### The search for a given electron affinity among films with (110) faces

Which of 8 films with (110) faces has an electron affinity of 3.77 eV, within a tolerance of 0.03 eV? To answer this, the electron affinity of individual candidates is calculated in turn with PBE in GPAW. Prior to these calculations, the crystal structures were relaxed with r2SCAN.

Previous calculations have established the band gap of each candidate. The table below presents these values.

```
candidate      crystal structure                    film  band gap (eV)
ZnSiP2(110)                I-42d                   9.5 Å           1.00
Cd2Sn3O8(110)               C2/m                  10.9 Å           1.00
Al2SbP(110)                    –   9 Å, P at the surface           0.77
BN(110)              zinc blende                   5.1 Å           2.49
GaN(110)             zinc blende                   8.0 Å           1.59
InAs(110)            zinc blende                   6.4 Å           0.52
Al2SbAs(110)                   –  9 Å, As at the surface           0.92
Si3Sn(110)                  C2/m         3.9 Å, H-capped           3.09
```

Earlier results for films with (110) faces show that those with a larger band gap mostly have a smaller electron affinity. This tendency guides the choice of candidates here.

As the first candidate, ZnSiP2(110) is calculated, yielding an electron affinity of 4.57 eV. This value is too high, so a crystal with a larger band gap is considered next: GaN(110), whose band gap is 1.59 eV. It gives 4.10 eV. To lower the result, a candidate with a larger band gap is selected, namely BN(110) (2.49 eV). It yields 3.79 eV. For BN(110), the result of 3.79 eV meets the target of 3.77 eV, so the search concludes after three runs.